Which of 13 crystals that contain nitrogen has a band gap of 1.089 eV, within 0.060 eV? You calculate the band gap for one candidate at a time with PBE in FLEUR MaX-R8.1. Before these calculations, another method, PBEsol, relaxed the structures. For each candidate you already know the mean atomic mass, as listed here.

\begin{tabular}{lr}
\hline
candidate & mean atomic mass (u) \\
\hline
ScIn3N4 (P3m1) & 56 \\
ScAl2N3 (P-3m1) & 23 \\
NbMoN2 (P3m1) & 54 \\
Y2AlGa2N5 (R-3m) & 41 \\
ZrW3N4 (Pm-3m) & 87 \\
Ga3P2N (Cmc2\_1) & 48 \\
InAlN2 (P-6m2) & 42 \\
ScHfN2 (P4/mmm) & 63 \\
TaWMo2N2 (P2\_1/m) & 97 \\
Al3Ga2BN6 (P31m) & 26 \\
AlGa3In2N6 (Cm) & 46 \\
Hf6CN5 (C2/m) & 96 \\
ZrNb7N8 (P2/m) & 53 \\
\hline
\end{tabular}

For crystals that contain nitrogen, previous calculations show that mean atomic mass and band gap mostly move in opposite directions. A higher mean atomic mass thus points to a smaller band gap, and we choose accordingly.

1. You start with NbMoN2, which gives 0.000 eV.
2. That is too low, so the next candidate has a lower mean atomic mass: Al3Ga2BN6, with 26 u. It gives 3.425 eV.
3. A straight line through the two latest results reaches the target at a mean atomic mass of about 45 u. The best match left is AlGa3In2N6 (46 u), and it yields 1.144 eV.

The value is close enough to 1.089 eV, so this crystal is the answer.